### Target transverse strain of CdSnSe2 (P4/mmm): search over strain along [001] under uniaxial stress

The transverse strain of CdSnSe2 (P4/mmm) is to reach -0.376 %, within 0.040 %, by choice of the strain along [001] under uniaxial stress. Runs use MS2 in VASP 6.6.1. No settings other than -2.4, -1.2, +1.2 and +2.4 % are available for runs.

Starting at +1.2 % gives -0.193 %. The current value is too high. It is known that a crystal that is stretched in one direction usually shrinks across it. The next setting is therefore +2.4 %, giving -0.381 %. That is close enough to the target, so the search stops here. Interpolation between the runs puts exactly -0.376 % at about +2.37 %.